## The band gap of crystals that contain silicon and the search for a match

Can one of 9 crystals that contain silicon reach a band gap of 9.969 eV? A match within 0.300 eV counts. We test candidates one after another with GLLB-SC, run in GPAW. These calculations start from structures that were already relaxed with PBEsol. For each candidate, the table shows its known mean atomic mass.

| candidate | mean atomic mass (u) |
|---|---|
| BaSr3Si4N8 (Cm) | 39 |
| ZrHfSi2O8 (I-4) | 38 |
| ZrSiO4 (F-43m) | 31 |
| SiO2 (I4/mmm) | 20 |
| SiGeO4 (Cmmm) | 27 |
| NaSi (C2/c) | 26 |
| Si7Sn3 (Imm2) | 55 |
| SiO2 (P4_32_12) | 20 |
| SiSe2 (P6_222) | 62 |

Among crystals that contain silicon, a higher mean atomic mass mostly goes with a smaller band gap, according to earlier results. The search uses this to pick the next candidate. The search begins with NaSi. The calculation gives 2.397 eV. The result is below the target. We turn to a crystal with a lower mean atomic mass: SiO2 (I4/mmm), at 20 u. Its result is 10.069 eV. That is close enough to 9.969 eV. The search among the crystals ends here.